### The band gap of Al2CuAgSe4 (I-4) as we varied the biaxial strain in the (001) plane

The question was at which biaxial strain in the (001) plane the band gap of Al2CuAgSe4 (I-4) would reach 2.93 eV, within 0.01 eV, and we answered it with PBE0 calculations in VASP. The geometries came from an earlier relaxation with PBEsol. Only the settings -2, -1, 0, +1 and +2 % are admissible for the calculations.

We started at +1 % and got 2.83 eV. The value was below the target, but a single point did not show the direction, so we tried 0 % next and got 2.86 eV.

From the last two runs, a linear estimate gave about -2.3 %. We could not run exactly there, so we took -2 % and got 2.93 eV. So we had hit the target within the tolerance and stopped.

All of the runs from above are collected in the table below, first to last.

```
strain (%),band gap (eV)
1,2.83
0,2.86
-2,2.93
```